This experiment determines, with LDA in VASP, the biaxial strain in the (001) plane at which NaTaO3 (cubic perovskite) has a density within 0.020 g/cm³ of 6.694 g/cm³. Only the settings 0, +1, +2 and +3 % are available for the calculations.

An initial run at 0 % returns 6.920 g/cm³. The current result is too high. It is known that stretching a crystal usually lowers its density, so the search moves to +2 %, where the value is 6.689 g/cm³.

The result agrees with the target of 6.694 g/cm³ to within the tolerance, so the search is complete after two runs. By interpolation between the runs, the setting for exactly 6.694 g/cm³ is about +1.96 %.